The aim is to find the pressure at which Bi2S2O (P4/nmm) has a band gap of 1.277 eV, within 0.010 eV. The runs were made with DD-r2SCANH in VASP. The crystal structures had been relaxed with HSE06+D3 before these calculations. Only the settings 0, 2, 4 and 8 GPa are available for runs.

A first run is made at 4 GPa. It gives 1.183 eV. The value is below the target, and a single run does not show which way to go. A second run at 2 GPa gives 1.247 eV.

Moving on in the same direction, the next run at 0 GPa gives 1.315 eV. No setting reaches the target of 1.277 eV. The neighbouring settings 0 GPa and 2 GPa give results on either side of it, but neither lies within the tolerance. The closer of the two is 2 GPa, with 1.247 eV. A straight line between the two results crosses the target at about 1.1 GPa.